We have 13 crystals of three elements and want one with a Debye temperature of 90 K, allowing 20 K. Calculations with revPBE in GPAW are made for one candidate at a time.

We start from values of volume per atom that were already calculated for every candidate:

| candidate | volume per atom (Å³) |
|---|---|
| GaBP2 (P3m1) | 16.56 |
| GaAlN2 (P-4m2) | 11.59 |
| RbPbI3 (cubic perovskite) | 54.72 |
| Mg4GeSn (P4/mmm) | 24.66 |
| CsPbI3 (cubic perovskite) | 55.47 |
| YNiBi (half-Heusler) | 23.16 |
| VAlFe2 (Heusler) | 11.87 |
| Al2SbAs (P-4m2) | 27.17 |
| Al2SbAs (P3m1) | 27.22 |
| GaAlP2 (P3m1) | 21.46 |
| GaAlAs2 (P3m1) | 24.22 |
| LiZnAs (half-Heusler) | 18.26 |
| YPtBi (half-Heusler) | 25.93 |

Among crystals of three elements, a larger volume per atom has mostly gone together with a lower Debye temperature in earlier results, and this guides our choice.

First we calculate Mg4GeSn and find 347 K. Since we are above the target, we choose a crystal with a larger volume per atom. RbPbI3, at 54.72 Å³, gives 104 K. This value is within the tolerance, so this crystal is the one we wanted.